At which thickness of a hydrogen-capped film with (110) faces does the ionisation energy of Ge (diamond) reach 4.89 eV, within 0.03 eV? We answer this with PBEsol calculations in GPAW. Runs are possible only at 4, 8, 12.1 and 16.1 Å.

We start at 12.1 Å. The result is 4.30 eV. The value is below the target. To find the direction, we run at 8 Å and get 4.42 eV.

The step helped but was not enough. A run further on, at 4 Å, gives 4.89 eV. The result meets the target of 4.89 eV within the tolerance. The search ends after three runs.

The full list of runs is given below, in run order.

| thickness (Å) | ionisation energy (eV) |
|---|---|
| 12.1 | 4.30 |
| 8 | 4.42 |
| 4 | 4.89 |